### Which of the crystals that contain gallium has the formation energy we want?

Which of these 15 crystals that contain gallium has a formation energy of -2.1415 eV/atom, within 0.0300 eV/atom? We calculate the formation energy for one candidate at a time, using HSE06 in VASP 6.6.1. The table below lists the mean nearest-neighbour distance for each candidate, taken from earlier calculations.

```
candidate           mean nearest-neighbour distance (Å)
GaCd2AgS4 (I-42m)                                2.3910
AgGaS2 (P3m1)                                    2.4451
Zn2GaAgS4 (Ama2)                                 2.3209
Ga2CdSiAs4 (I-42m)                               2.4215
GaInCdSiAs4 (I-4)                                2.4449
AlGa2Ag3S6 (P31c)                                2.4199
VGaO4 (P2/c)                                     1.7944
AlGa3Ru2 (C2)                                    2.5560
Ga4Te5Se (P1)                                    2.5394
GaAgHg2Se3S (Cm)                                 2.4516
Al3Ga2InP6 (P3m1)                                2.3821
GaInCdTe4 (I-4)                                  2.6964
Al3GaTe2S4 (Cm)                                  2.3374
AlGaAu2S4 (I-4)                                  2.3321
GaInAg2O4 (P2/c)                                 2.0534
```

For crystals that contain gallium, a larger mean nearest-neighbour distance mostly goes with a higher formation energy, as earlier results show. That helps us decide which candidate to try. We begin with Al3Ga2InP6, and the result is -0.5633 eV/atom. To bring the value down, we go to a crystal with a smaller mean nearest-neighbour distance: VGaO4, at 1.7944 Å. This gives -2.1587 eV/atom. This crystal matches the target of -2.1415 eV/atom, so we are done after two runs.